## Adjusting the number of layers to set the minimum direct gap of PbO (Pbcm)

Let us ask at what number of layers the minimum direct gap of PbO (Pbcm) equals 2.34 eV, allowing a tolerance of 0.03 eV. The answer comes from calculations with PBE+D3(BJ), made in the unnamed code. For this question the available settings are 1, 2, 3 and 4 layers, and the answer must be drawn from among them.

A first calculation at 2 layers yields 2.61 eV. Since the value is too high and a single run gives no direction, a further run follows at 3 layers. It gives 2.41 eV. The step was in the right direction but too short. A run further on, at 4 layers, gives 2.33 eV. With this result inside the tolerance, the search is complete. It took three runs.